The target was a volume per atom of 19.4 Å³ for Ta (bcc), with a tolerance of 0.1 Å³, and the setting to find was the isotropic strain. All runs used PBEsol in the unnamed plane-wave code. The set of settings open to calculation was -3, -2.5, -2, -1.5, -1, -0.5, 0, +1, +1.5, +2, +2.5 and +3 %, and nothing else.

At 0 %, the first result was 17.7 Å³. Since a stretched lattice has more volume per atom and the current value was too low, the next run went to +1.5 %. That run gave 18.5 Å³. Drawing a straight line through the last two results put the target at roughly +3.19 %, so I ran the closest available setting, +3 %. It gave 19.3 Å³. Since that was close enough to 19.4 Å³, no further runs were needed.